Which of the crystals that contain phosphorus has the wanted effective electron mass?

Which of 10 crystals that contain phosphorus has an effective electron mass of 0.191 mₑ, within 0.020 mₑ? We calculate the effective electron mass with PBEsol in VASP, one candidate at a time. The band gap of each candidate is known from earlier calculations and is listed in the table below.

```json
[
  {"candidate": "Al2Ga3P5", "structure": "R3m", "band gap (eV)": 1.4},
  {"candidate": "Ca6SbPN2", "structure": "P4/mmm", "band gap (eV)": 0.5},
  {"candidate": "BiSbAsPO8", "structure": "Pm", "band gap (eV)": 3.1},
  {"candidate": "Ca3BPO3", "structure": "P6_3/mmc", "band gap (eV)": 2.4},
  {"candidate": "Y2AlGaP4", "structure": "Cm", "band gap (eV)": 0.8},
  {"candidate": "AlIn2AsP2", "structure": "Imm2", "band gap (eV)": 1.0},
  {"candidate": "Na6AsPSe4S4", "structure": "P1", "band gap (eV)": 1.0},
  {"candidate": "Al3AsP2", "structure": "C222", "band gap (eV)": 1.2},
  {"candidate": "Al2Ga5InSb2P6", "structure": "Fmm2", "band gap (eV)": 0.6},
  {"candidate": "AlGa3InAs4P", "structure": "Cm", "band gap (eV)": 0.5}
]
```

The choice is guided by earlier results for crystals that contain phosphorus, in which a larger band gap mostly goes with a larger effective electron mass. We start with Na6AsPSe4S4, which gives 0.492 mₑ. Since the result is above the target, the next candidate should have a smaller band gap. We choose Ca6SbPN2 (0.5 eV), which gives 0.199 mₑ. With this result inside the tolerance, the search stops here, after two runs.